Using PET-OMat-S in UPET 0.3.1, we calculated the Debye temperature for one candidate at a time in order to find which of 12 crystals of space group R3m reaches 428 K within 8 K.

Values of mean nearest-neighbour distance for each candidate, taken from earlier calculations, are listed below.

| candidate | mean nearest-neighbour distance (Å) |
|---|---|
| Ga2In3As4P | 2.543 |
| GaIn2B2P5 | 2.180 |
| AlHgSbS | 2.485 |
| AlCdAsSe | 2.509 |
| TaGeC2 | 2.042 |
| SrZrPI | 2.836 |
| HfMoSiC | 2.300 |
| TaNbCo9W | 2.491 |
| VTlC2 | 1.981 |
| Al2Ga3BiAs4 | 2.511 |
| CoCuPt2 | 2.582 |
| AlCu2Ir | 2.501 |

Among crystals of space group R3m, earlier results show that a larger mean nearest-neighbour distance generally goes with a lower Debye temperature. This trend guided the choice of candidates.

HfMoSiC was calculated first, with a Debye temperature of 291 K. With the result below the target, the search moved to TaGeC2, whose mean nearest-neighbour distance is smaller at 2.042 Å, and obtained 425 K. As the value lies within the tolerance, this is the crystal sought, found after two runs.